At which thickness of a film with (100) faces does TiCu (P4/nmm) reach a density of states near the Fermi level of 0.877 states/eV per atom, within 0.010 states/eV per atom? PBE calculations in FLEUR MaX-R8.1 answer this. Only the settings 4.7, 6.2, 7.8 and 9.4 Å are available for runs.

Start at 4.7 Å, which gives 1.149 states/eV per atom. With the extreme setting the value is too high, which leaves settings on one side only. 7.8 Å comes next and gives 0.996 states/eV per atom. Right direction, not far enough, so 9.4 Å is next: 0.879 states/eV per atom. The result is close enough to 0.877 states/eV per atom, so the search is complete after three runs.